The ionisation energy is to be calculated with LDA in CP2K 2026.2, one crystal at a time, until one of 12 films with (11-20) faces is found with a value of 3.92 eV, within 0.09 eV. The structures used here had been relaxed beforehand with a different method, PBE. For each candidate, the table lists the band gap obtained in earlier calculations.

```
candidate            crystal structure             film  band gap (eV)
Al2Ga3Sb5(11-20)                   R3m            4.4 Å           1.10
Y3In2N5(11-20)                    R-3m            6.9 Å           0.48
AlGaPN(11-20)                     P3m1            3.5 Å           2.31
YScAlN3(11-20)                    P3m1            9.6 Å           0.95
Al2Ga3Sb3As2(11-20)                R3m            4.3 Å           1.28
GaAlN2(11-20)                     P3m1            9.5 Å           2.21
Ge2Sn(11-20)                     P-3m1  4.3 Å, H-capped           1.58
Zn3CdO4(11-20)                    P3m1            8.4 Å           0.89
CdSnTe3(11-20)                     R3m            8.7 Å           0.68
Cd3TeSe2(11-20)                   P3m1            6.7 Å           1.36
ZnCdHgS3(11-20)                   P3m1            4.1 Å           1.87
YAlO3(11-20)                      R-3c            5.3 Å           3.82
```

Earlier results for films with (11-20) faces show that those with a larger band gap mostly have a higher ionisation energy. This guides the choice of the next candidate.

Starting with YAlO3(11-20), the calculated ionisation energy is 6.60 eV. Since the value is too high, the next crystal should have a smaller band gap. The choice is Al2Ga3Sb5(11-20), at 1.10 eV, and it yields 5.13 eV. The value is too high, so the search turns to a smaller band gap: Y3In2N5(11-20), at 0.48 eV, gives 3.98 eV. This crystal is the one that was looked for, so the search ends here.